**Matching a target effective electron mass across crystals that contain germanium**

Among 17 crystals that contain germanium, we look for one with an effective electron mass of 0.16 mₑ within 0.02 mₑ. r2SCAN calculations in VASP handle one candidate after the other. Earlier calculations give the minimum direct gap of each candidate, listed below.

```
candidate    structure  minimum direct gap (eV)
GeSnO4           F-43m                      2.8
GeSn6C5           P31m                      0.4
Si3GeO8             C2                      5.6
SiGe3O8           P2/m                      3.1
Ge2Bi2Te4S          Cm                      0.7
Hf2SiGeO8        I-4m2                      5.6
Sr2HfGeO6        Fm-3m                      5.4
Si3Ge2O10         Imm2                      5.4
MgGe2SnO7           C2                      3.4
Mg2GeSnO6           Cc                      2.9
Si2GePbO8         C2/m                      2.0
Ge3Sn3N8            C2                      1.1
Si13Ge              R3                      1.7
Mg2CdGe3O6          Cm                      1.7
ZrHfGe2O6         P4mm                      2.2
ZrSi3GeSnN8        R3m                      1.4
Zn4SiGeO8          I-4                      3.0
```

In earlier results, crystals that contain germanium whose minimum direct gap is larger mostly show an effective electron mass that is larger. The choice of candidates relies on this.

We start with GeSn6C5, whose effective electron mass comes out as 0.06 mₑ. That is too low, so the next candidate has a larger minimum direct gap: ZrSi3GeSnN8, at 1.4 eV. It gives 0.23 mₑ. The last two results, joined by a straight line, point to a minimum direct gap of about 1.0 eV. Of the candidates left, Ge3Sn3N8 lies closest with 1.1 eV. It gives 0.14 mₑ. That matches the target of 0.16 mₑ within the tolerance, and the search ends after three runs.